The aim is to find the biaxial strain in the (0001) plane at which AlN (wurtzite) has a band gap of 4.694 eV, to within 0.010 eV. Calculations use LDA in VASP. The choice of setting is limited to -2.4, -1.6, -0.8 and 0 %.

At 0 %, the first run gives 4.369 eV. The first run used a setting at one end of the range. Its result was too low. Only settings on one side remain, so the next run uses -0.8 %. It gives 4.537 eV. A linear estimate from the last two runs puts the target near -1.55 %. We run at -1.6 %, the closest setting, and get 4.694 eV. This is within the tolerance, so the search ends.